# Search over biaxial strain in the (001) plane for a target mean nearest-neighbour distance of Ni4Si3Ge (Pm)

This search looked for the biaxial strain in the (001) plane that brought the mean nearest-neighbour distance of Ni4Si3Ge (Pm) to 2.3366 Å, within 0.0010 Å, using PBE calculations in SIESTA. The settings open to the runs were limited to 0, +1, +2 and +3 %.

The search began at 0 %, which gave 2.3154 Å.

At this point the result was too low. It is known that stretching a crystal usually moves its atoms apart, so the search moved to +1 %. This gave 2.3234 Å.

The straight line through the two latest points met the target at about +2.6 %. At +3 %, the nearest available setting, the result was 2.3373 Å.

This met the target within the tolerance. In all, three runs were made.